**Searching among crystals of space group Pmc2_1 for a chosen band gap**

The task is to pick, from 11 crystals of space group Pmc2_1, a crystal with a band gap of 0.466 eV within 0.050 eV. We calculate the band gap with PBE+D3(BJ) in VASP, one candidate at a time.

For each candidate the formation energy is already known from earlier calculations. These values are collected below.

```
candidate  formation energy (eV/atom)
Bi2SeSCl2                       -0.75
W2TeS3                          -0.70
BiSbTe3                         -0.13
Sn2TeS3                         -0.38
W2SeS3                          -0.85
SrH4O3                          -1.62
Sb2SeSI2                        -0.51
Mo2SeS3                         -0.92
Al2SbAs                         -0.22
Sn2SeS3                         -0.48
Mo2TeSe3                        -0.56
```

In earlier results for crystals of space group Pmc2_1, the formation energy and the band gap mostly move in opposite directions, those with a higher formation energy having a smaller band gap. We follow this trend in choosing.

We begin with Sb2SeSI2, which gives 1.300 eV. The result is too high. Following the rule of thumb, we pick Al2SbAs, which has a higher formation energy of -0.22 eV/atom, and obtain 0.910 eV. Being above the target, this points to a higher formation energy, so we try BiSbTe3 at -0.13 eV/atom. It yields 0.351 eV. Here the search comes to an end without success. According to the guiding rule and the values computed so far, the wanted crystal should have a formation energy from -0.22 eV/atom to -0.13 eV/atom, but no untried candidate lies in that range. The nearest result was that of BiSbTe3, 0.351 eV.